## Exercise: the biaxial strain in the (001) plane that gives Si2Ge4SnPb (Fmm2) a chosen mean nearest-neighbour distance

Exercise: at which biaxial strain in the (001) plane does the mean nearest-neighbour distance of Si2Ge4SnPb (Fmm2) reach 2.4326 Å, within 0.0020 Å? Calculations with LDA in CP2K 2026.2 answer this. Runs are possible only at -4.5, -3, -1.5 and 0 %.

The first run, at 0 %, gives 2.4661 Å. So far the result is too high, and stretching a crystal usually moves its atoms apart. This points to −1.5 %, which gives 2.4499 Å. A straight line through the last two runs reaches the target at about −3.1 %. The nearest available setting is −3 %, which gives 2.4339 Å. This is within the tolerance, and the search stops here, after three runs.

The runs are listed below in the order in which they were made.

| strain (%) | mean nearest-neighbour distance (Å) |
|---|---|
| 0 | 2.4661 |
| −1.5 | 2.4499 |
| −3 | 2.4339 |